The target was a density of 1.01 g/cm³ for Be (diamond), with a tolerance of 0.01 g/cm³, and the setting to find was the pressure. All runs used PBEsol in the unnamed code. The calculations could only be run at -2, -1, 0, 0.3, 0.7, 1.5, 3, 7.5 and 10 GPa.

At 0 GPa, the first result was 1.03 g/cm³. Since pressure raises the density and the current value was too high, the next run went to −1 GPa. That run gave 1.01 g/cm³. That was within the tolerance of the target, so the search stopped there.